Which of 9 crystals of space group P3m1 has a band gap of 1.672 eV within 0.060 eV is determined by HSE06@PBE calculations in GPAW 26.7.0, one candidate at a time. The calculations use structures relaxed with PBEsol.

Each candidate's mean atomic mass is already available, as listed below.

| candidate | mean atomic mass (u) |
|---|---|
| Mg3Hg5SeS7 | 86.2 |
| GaAl3As4 | 56.3 |
| Mg2Hg2SeS3 | 78.1 |
| ZnSiN2 | 30.4 |
| Zn3BeO4 | 33.6 |
| MgZnCd4Te4Se2 | 100.6 |
| Pb3TeSeS | 143.4 |
| AlGa3Sb4 | 90.4 |
| Ga7InP8 | 53.2 |

Earlier results for crystals of space group P3m1 show that those with a higher mean atomic mass mostly have a smaller band gap, which guides the choice.

The search begins with Mg2Hg2SeS3, at 0.979 eV. To raise the result, Ga7InP8 is chosen for its lower mean atomic mass of 53.2 u. It gives 1.703 eV. With the target of 1.672 eV met within tolerance, this crystal ends the search. In total, two runs were made.